Objective: find the biaxial strain in the (0001) plane at which the mean nearest-neighbour distance of CoPtO2 (R-3m) reaches 1.922 Å, within 0.001 Å. Method: PBEsol calculations in the unnamed code. The set of permitted settings is -1.2, 0, +1.2 and +2.4 %. Runs outside this set are not possible.

The first run, at +1.2 %, gives 1.918 Å. Stretching a crystal usually moves its atoms apart. With the value too low, this points to +2.4 % as the next setting. Result: 1.924 Å. The results for the adjacent settings +1.2 % and +2.4 % enclose 1.922 Å, yet each lies outside the tolerance. The closest result belongs to +2.4 % and amounts to 1.924 Å. Joining the two results by a straight line gives an estimate of about +2.0 % for the target.